## Screening films with (101) faces for work function

Among 11 films with (101) faces, one with a work function of 3.8 eV, to within 0.1 eV, is sought. Each candidate is calculated in turn with PBEsol in VASP 6.6.1.

The following values of mean nearest-neighbour distance come from earlier calculations on the candidates.

| candidate | crystal structure | film | mean nearest-neighbour distance (Å) |
|---|---|---|---|
| BaRu2AsP(101) | – | 8 Å, P at the surface | 2.513 |
| AgO(101) | P4_2/mmc | 8.3 Å | 2.044 |
| LaCo2P2(101) | I4/mmm | 7.1 Å | 2.308 |
| Zr2Ir(101) | I4/mcm | 10.6 Å | 2.675 |
| CoMo2(101) | I4/mcm | 9.2 Å | 2.424 |
| Ta2Be(101) | I4/mcm | 5.6 Å | 2.435 |
| CsMn2P2(101) | I4/mmm | 10.9 Å | 2.472 |
| TlNi2SO(101) | – | 7 Å, O at the surface | 2.125 |
| BaMn2P2(101) | I4/mmm | 3.6 Å | 2.406 |
| Re2Si(101) | I4/mmm | 11.1 Å | 2.511 |
| Cu3SO2(101) | – | 8 Å, S at the surface | 1.942 |

Earlier data on films with (101) faces show that the work function is mostly smaller where the mean nearest-neighbour distance is larger. This holds for films with (101) faces and directs the search.

1. LaCo2P2(101) comes first and gives a work function of 4.3 eV.
2. Since the value is above the target, Re2Si(101) is chosen for its larger mean nearest-neighbour distance of 2.511 Å. Its result is 4.5 eV.
3. Against expectation, Re2Si(101) gives a value further from the target. The mean nearest-neighbour distance is not the whole story, and further candidates follow. With the value too high, the next candidate is Zr2Ir(101), with a larger mean nearest-neighbour distance (2.675 Å). It yields 3.8 eV.

This crystal satisfies the target, and no further candidates are needed.